### Searching among crystals of space group Pm for a target minimum optical phonon frequency

We search among 10 crystals of space group Pm for a crystal with a minimum optical phonon frequency of 41.9 cm⁻¹, within 4.0 cm⁻¹. We calculate the minimum optical phonon frequency for one candidate at a time with PET-OMat-S in UPET 0.3.1. Earlier calculations provide the bulk modulus of each candidate, listed in the following table.

| candidate | bulk modulus (GPa) |
|---|---|
| HfMoCN | 255 |
| Ni4Si3Ge | 156 |
| AlInB2N4 | 176 |
| In4Sb2AsP | 44 |
| Y3Al3In2N8 | 130 |
| Al3BP2N2 | 134 |
| Pt2SiGe | 147 |
| EuGa2Se2S2 | 32 |
| ZrHfW2Si4 | 177 |
| CoIr3Si4 | 206 |

The choice follows a trend from earlier results: among crystals of space group Pm, a higher bulk modulus mostly comes with a higher minimum optical phonon frequency.

For HfMoCN, the first candidate, the calculation gives 118.6 cm⁻¹. To bring the value down, we move to Y3Al3In2N8, which has a lower bulk modulus (130 GPa). Its result is 82.8 cm⁻¹. The result lies above the target, which points to In4Sb2AsP with its lower bulk modulus of 44 GPa. It yields 39.2 cm⁻¹. The crystal thus meets the target of 41.9 cm⁻¹, and no further candidate is needed.